At which biaxial strain in the (001) plane does the mean nearest-neighbour distance of MoGe (P2_13) come to 2.497 Å, within 0.001 Å? Calculations with PBE, performed in GPAW, are used to answer this. Only the following settings can be evaluated: -1, 0, +1 and +2 %.

The first run, at +2 %, gives 2.521 Å. With the result too high, the next setting is chosen on the side indicated by physics: stretching a crystal usually moves its atoms apart. The run at 0 % returns 2.505 Å.

A linear estimate from the last two runs places the target near −1.0 %. The run is therefore made at −1 %, the closest available setting, and gives 2.497 Å. The result agrees with the target of 2.497 Å within the tolerance, so no further runs are needed.